### A target bulk modulus among crystals of three elements

Target: a bulk modulus of 38.2 GPa, give or take 9.0 GPa. Candidates: 12 crystals of three elements. Method: PET-OMat-S in UPET, one crystal per run.

From earlier calculations, the volume per atom of each candidate is already known:

```
candidate              volume per atom (Å³)
CoPd2Si6 (Immm)                       14.94
Al3Ni2Ag (P2/m)                       13.69
HfNiGe (half-Heusler)                 16.66
MnCdSe2 (Cm)                          27.75
TiNbN (P3m1)                          13.17
Nb4CN3 (P3m1)                         11.34
CoNi2B3 (Amm2)                         7.95
La2CuAg (P4/mmm)                      26.22
MnCoNi (P3m1)                         10.64
TiMoSe2 (P-3m1)                       16.93
GePb5C4 (Imm2)                        21.52
Y3Mg4Sc (Im-3m)                       26.41
```

Among crystals of three elements, a larger volume per atom has mostly gone with a lower bulk modulus in earlier results, so the search uses that.

MnCoNi first. Its bulk modulus is 100.1 GPa. The result is above the target, so we move to a larger volume per atom. CoPd2Si6 has 14.94 Å³ and gives 134.6 GPa. CoPd2Si6 moves us away from the target instead of toward it. The volume per atom alone does not settle it. We go on searching. Since that is too high, we pick a crystal with a larger volume per atom, namely GePb5C4 at 21.52 Å³. It gives 67.3 GPa. A linear estimate puts the required volume per atom at about 24.37 Å³. Among the remaining crystals La2CuAg, at 26.22 Å³, is nearest. Its result is 50.2 GPa. Since that is too high, we pick a crystal with a larger volume per atom, namely MnCdSe2 at 27.75 Å³. It gives 45.6 GPa. This crystal meets the condition, and the search ends here.